Finding the share of N replaced by P that gives Hf5CN4 (I4/m) a set volume per atom

The task: find the share of N replaced by P that gives Hf5CN4 (I4/m) a volume per atom of 16.0 Å³, within 0.3 Å³. We calculate with PBE in VASP. Our data set gives results at 0, 25, 50, 75 and 100 % only.

At 0 % the calculation gives 11.8 Å³. With the first run placed at the extreme end of the range and its result too low, the search could only move in one direction. 25 % was therefore tried next, giving 13.1 Å³. A straight line through the last two runs reaches the target at about 81 %. The nearest available setting is 75 %. It gives 15.9 Å³. That is close enough to 16.0 Å³, and we stop here after three runs.